Finding the strain along [001] under uniaxial stress that gives BaO2 (I4/mmm) the wanted mean nearest-neighbour distance

For BaO2 (I4/mmm), we search for the strain along [001] under uniaxial stress that gives a mean nearest-neighbour distance of 1.9062 Å, within 0.0020 Å. Each run uses PET-OMat-S in UPET. The workflow accepts only -3, -2, -1 and 0 % as settings, so the answer has to come from this list.

The first run, at -1 %, gives 1.8943 Å. So far the result is too low. We know that stretching a crystal usually moves its atoms apart, so the next run uses 0 % and gives 1.9056 Å. That is within the tolerance, so no further runs are needed.